Goal: find the biaxial strain in the (001) plane at which the band gap of TlAgI2 (I4/mcm) reaches 1.252 eV, within 0.005 eV. Calculations with AM05 in Quantum ESPRESSO answer this. The crystal structures had been relaxed with PBEsol before these calculations. Runs are possible only at -1, -0.5, 0, +0.5 and +1 %.

Run one is at 0 % and gives 1.286 eV. The result lies above the target, so a second run at −1 % is needed to find the direction. It gives 1.340 eV. Drawing a straight line through the last two results puts the target near +0.63 %. Next run at +0.5 %, the nearest available, gives 1.262 eV. The last change moved toward the target without reaching it, so +1 % is next and gives 1.239 eV. No setting meets the target of 1.252 eV. The results of +0.5 % and +1 %, neighbouring settings, lie on either side of it, but neither is within the tolerance. Closest is +0.5 %, with 1.262 eV. A straight line between the two results reaches 1.252 eV at about +0.72 %.